**MgCdTe2 (P-4m2): adjusting strain along [001] under uniaxial stress to reach a target transverse strain**

This search concerns MgCdTe2 (P-4m2): which strain along [001] under uniaxial stress gives a transverse strain of -0.948 %, within 0.100 %? Each run is a PBEsol calculation in VASP. We can only run the calculations at -2.4, -1.2, +1.2 and +2.4 %.

The first run, at -1.2 %, gives 0.481 %. Because a crystal that is stretched in one direction usually shrinks across it and the current value is too high, the next setting to try is +1.2 %. This yields -0.474 %.

From the last two runs, a linear estimate points to +2.4 %. Rounding to the nearest available setting, we run at +2.4 % and obtain -0.943 %. This is within the tolerance, so the search ends here.